ScAl4InN6 (Cm): matching a target strain normal to the plane by adjusting the biaxial strain in the (010) plane

We want to find the biaxial strain in the (010) plane that brings the strain normal to the plane of ScAl4InN6 (Cm) to -1.20 %, give or take 0.10 %, using PBEsol in GPAW. Runs can be done at -1.5, -0.75, +0.75 and +1.5 %, but not at any setting in between or beyond.

At -1.5 %, the first result is 1.32 %. The value we have is too high, and we know that a crystal that is stretched in a plane usually gets thinner across it. That points us to +0.75 %. This run gives -0.60 %. From a straight line through the two latest results, the target should be reached at about +1.45 %. Running at +1.5 %, the nearest option, gives -1.15 %. That is close enough to the target of -1.20 %, so the search ends after three runs.